### Matching a wanted density within crystals that contain oxygen

The task is to find, among 11 crystals that contain oxygen, a crystal with a density of 7.047 g/cm³ to within 0.200 g/cm³. Each candidate is calculated in turn with PBEsol in Quantum ESPRESSO 7.5.

The mean atomic mass is already known for every candidate and is listed in the table below.

```
candidate    structure  mean atomic mass (u)
Al4GeO8           C2/m                  23.7
ZrCO4         I4_1/amd                  27.9
NaO           P4_2/mnm                  19.5
La4Te2S3O         C222                  92.3
SrCaW2O6        P4/mmm                  59.1
Si2GeSnO8         Cmm2                  31.3
Mn3O4             Fdd2                  32.7
BeO        zinc blende                  12.5
Ca3HfGeO7         I4mm                  40.3
ZrHfPb2O6         I4/m                  78.0
BaRuO3        P6_3/mmc                  57.3
```

Earlier results for crystals that contain oxygen show that those with a higher mean atomic mass mostly have a higher density, and this guided the choice of candidates.

The first candidate is Mn3O4, whose density comes out as 5.037 g/cm³.

This is too low, so a crystal with a higher mean atomic mass comes next: SrCaW2O6, whose mean atomic mass is 59.1 u. It gives 7.964 g/cm³.

From the last two results, a linear estimate suggests a mean atomic mass of about 50.8 u. Among the remaining crystals, BaRuO3 (57.3 u) lies nearest and gives 7.177 g/cm³.

Its value matches the target of 7.047 g/cm³ within the tolerance, so this crystal is the one the search was looking for.